Choosing strain along [010] under uniaxial stress to set the volume per atom of InBN2 (Cm)

The aim is to find the strain along [010] under uniaxial stress at which InBN2 (Cm) has a volume per atom of 11.41 Å³, to within 0.01 Å³. I use r2SCAN in VASP 6.6.1. The settings I can compute are limited to 0, +1, +2 and +3 %.

I start at 0 % and obtain 11.35 Å³. My current result is too low, and stretching a crystal usually gives it more volume. I therefore chose +2 % and obtained 11.48 Å³. From a straight line through the last two points, the target lies at roughly +0.9 %. I use +1 % and get 11.42 Å³. This result lies within the tolerance of the target, and I stop after three runs.